At which strain along [001] under uniaxial stress does the volume per atom of NiSi (Pnma) reach 12.322 Å³, within 0.007 Å³? Calculations with PBE in the unnamed code answer this. The data set covers -1.2, 0, +1.2 and +2.4 % and no other settings.

At 0 %, the first run gives 12.224 Å³. Because stretching a crystal usually gives it more volume, a value that is too low calls for a move to +2.4 %. The run with +2.4 % gives 12.320 Å³. The run at +2.4 % gives 12.320 Å³ and meets the target of 12.322 Å³. It took two runs in all.